Memo: pressure needed to reach a target density for RbCl (rock salt)

This memo reports a search for the pressure at which RbCl (rock salt) has a density of 2.91 g/cm³, to within 0.01 g/cm³. All runs use PBE in Quantum ESPRESSO. Only the following settings can be checked: 0, 0.5, 1 and 1.5 GPa.

First, at 0 GPa: 2.68 g/cm³. At this stage the value is too low. Given that pressure raises the density, 0.5 GPa is the setting to try. It returns 2.77 g/cm³. A straight line through the last two runs reaches the target at about 1.28 GPa. The nearest available setting is 1.5 GPa, which gives 2.92 g/cm³. This lies within tolerance of the target of 2.91 g/cm³, and the search ends after three runs.